The aim is to find the biaxial strain in the (0001) plane at which InBi3Te3 (R3m) has a volume per atom of 32.629 Å³, to within 0.030 Å³. The runs use PBE+D3(BJ) in VASP. We can only run the calculations at 0, +1, +2 and +3 %.

The search opens with a run at 0 %, which gives 32.134 Å³. Our value is too low, and stretching a crystal usually gives it more volume. The search therefore moves to +1 %, where we get 32.403 Å³. Following a straight line through the two latest results, the target should lie near +1.8 %. The run at +2 %, the nearest setting, gives 32.612 Å³. The value lies within the tolerance of the target, so no further runs are needed.